This page records a search among 12 crystals that contain vanadium for a Debye temperature of 676 K (tolerance 20 K). Each candidate was calculated individually with PET-OMat-S as implemented in UPET 0.3.1. The mean atomic mass is available for all candidates and is tabulated here.

```
candidate   structure  mean atomic mass (u)
V2Co4Si3Ge       Amm2                  49.5
TaNbVN3            P3                  61.1
Ti2VMoSi8        C222                  38.9
HfNbVMoO8          P2                  45.5
NbVAg2O6           R3                  45.6
V2FePd         P4/mmm                  66.0
VWSi2Ge2         Amm2                  72.7
NbVCN            P3m1                  42.5
Zr3VB4             Pm                  46.0
Hf2VC3         P2_1/m                  74.0
Sc5VN6          P-3m1                  30.0
HfVGa4           Pmmm                  84.7
```

Within crystals that contain vanadium, the mean atomic mass and the Debye temperature have mostly moved in opposite directions in earlier results, those with a higher mean atomic mass having a lower Debye temperature. The next candidate is chosen accordingly.

The search begins with Sc5VN6, which gives 869 K. As the result exceeds the target, the search moves to a higher mean atomic mass. The next candidate, Zr3VB4 (46.0 u), yields 680 K. This is the crystal that was looked for, and the search concludes after two runs.